We're looking through 12 crystals that contain gallium for a band gap of 1.63 eV, with a tolerance of 0.06 eV. The band gap of each candidate is calculated with revPBE+D3(BJ) in Quantum ESPRESSO as we go. These calculations start from structures relaxed earlier with another method, namely PBE+D3(BJ).

For every candidate, we already know the mean atomic mass, listed here:

```
candidate	mean atomic mass (u)
GaAuCl4 (C2/m)	68.1
Ga2B4AsN5 (P3m1)	27.3
GaSbTeSe2 (R3m)	95.4
Ga3InSe3S (P3m1)	74.1
GaS (R-3m)	50.9
AlGa2In9Te3Se9 (P31m)	95.6
Ga4TeSe2S (P3m1)	74.6
GaS (P6_3/mmc)	50.9
GaIn3Se2S2 (P3m1)	79.5
GaSe (R3m)	74.3
GaInSe2 (R3m)	85.6
GaIn3TeSe3 (P3m1)	97.3
```

So for crystals that contain gallium, earlier results say the mean atomic mass and the band gap mostly move in opposite directions. A higher mean atomic mass tends to mean a smaller band gap, and we pick on that basis.

We start with GaIn3TeSe3, whose band gap comes out as 0.47 eV.

Below the target. Next is GaS (R-3m), whose mean atomic mass is lower at 50.9 u, giving 1.63 eV.

This is the crystal that meets 1.63 eV, and we stop.